This section determines the biaxial strain in the (001) plane that brings the strain normal to the plane of ScAlO3 (C2/m) to 0.4 % within 0.1 %. The calculations use PBE in CP2K 2026.2. The setting must come from the list -1.6, -0.8, +0.8 and +1.6 %, as these are the only values at which a run is possible.

A first calculation at -1.6 % returns 0.9 %. So far the value is too high. Given that a crystal that is stretched in a plane usually gets thinner across it, the search turns to -0.8 %, where the calculation yields 0.4 %. With this value inside the tolerance, the search stops. It takes two runs in all.